We want the biaxial strain in the (100) plane at which YNbO4 (I-4m2) has a mean nearest-neighbour distance of 2.014 Å, give or take 0.001 Å. The runs below use PBEsol in VASP. Only the following settings are available for the runs: -1.2, 0, +1.2 and +2.4 %.

A first calculation at 0 % comes out at 2.007 Å. The value so far is too low. Since stretching a crystal usually moves its atoms apart, the next setting to try is +2.4 %, and that gives 2.019 Å.

Fitting a straight line to the last two runs suggests +1.4 %. The closest setting on offer is +1.2 %, and the result is 2.013 Å. That meets the target within the tolerance, and the search ends here.